Calculations with PET-OMat-S in UPET 0.3.1 were used to find the strain along [001] under uniaxial stress at which ScAlN2 (Cm) has a transverse strain of 0.57 %, within 0.10 %. Only -3, -1.5, +1.5 and +3 % are available as settings for these runs.

The search was started at +3 %, where −0.92 % was obtained. The run so far gave a value that is too low, and a crystal that is stretched in one direction usually shrinks across it. This points towards −1.5 %, which was run next and gave 0.50 %. With this result the target of 0.57 % is reached within the tolerance, and the search was ended after two runs.